At which biaxial strain in the (100) plane does the volume per atom of NbMo (Cmmm) reach 17.02 Å³, within 0.05 Å³? We answer this with r2SCAN calculations in GPAW. The settings available for the runs are -1.5, 0, +1.5 and +3 %, and no others.

First setting: 0 %. Result: 16.70 Å³. Our value is too low, and stretching a crystal usually gives it more volume. The search therefore moves to +1.5 %, where we get 17.01 Å³. That result is close enough to the target of 17.02 Å³, and we stop after two runs.